Searching among crystals of three elements for a chosen effective hole mass

The task is to find which of 10 crystals of three elements has an effective hole mass of 1.2 mₑ, give or take 0.1 mₑ. Each candidate is calculated in turn with LDA, using GPAW. Before these calculations, each structure was relaxed with another method, r2SCAN. The table below gives the minimum direct gap for each candidate, taken from earlier calculations.

```
candidate  structure  minimum direct gap (eV)
AlGa4As5         R3m                    0.478
Ga5As3P2        Imm2                    0.809
AlGa2As3          Cm                    0.627
BaGe2O5          P-1                    2.219
CsBaBr3         Pnma                    4.019
ZnCd3Se4          Pm                    0.382
Ga2CdSe4         I-4                    1.273
Al5GaAs6        Pmm2                    1.337
RbKTe3        Cmc2_1                    0.613
HfSnO4          Pmma                    3.008
```

For crystals of three elements, earlier results suggest a useful rule: where the minimum direct gap is larger, the effective hole mass is mostly larger too. This helps decide which candidate to try.

The first candidate is ZnCd3Se4, whose effective hole mass comes out at 0.1 mₑ.

This is too low, so the next candidate should have a larger minimum direct gap: Al5GaAs6, with 1.337 eV. It gives 0.2 mₑ.

The last result lies below the target, which calls for a larger minimum direct gap. The candidate BaGe2O5, at 2.219 eV, yields 2.5 mₑ.

That is where the search ends without a match. Judging by the results so far and the rule that guided the search, the crystal we are after should have a minimum direct gap between 1.337 eV and 2.219 eV, yet none of the candidates not yet tried falls in that range. The closest result, 0.2 mₑ, came from Al5GaAs6.